This entry determines the biaxial strain in its plane at which WMoSe4 (single layer) attains a minimum direct gap of 1.336 eV, within a tolerance of 0.009 eV. The calculations use PBE and were run in Quantum ESPRESSO 7.5. Calculations can be performed only at the following settings: -1.6, -0.8, 0, +0.8 and +1.6 %.

At 0 %, the starting point, the result is 1.470 eV.
The value exceeds the target. One run alone does not indicate the direction of change, so a further run follows at +1.6 %, giving 1.331 eV.
At +1.6 % the result, 1.331 eV, is within the required tolerance. The search is complete after two runs.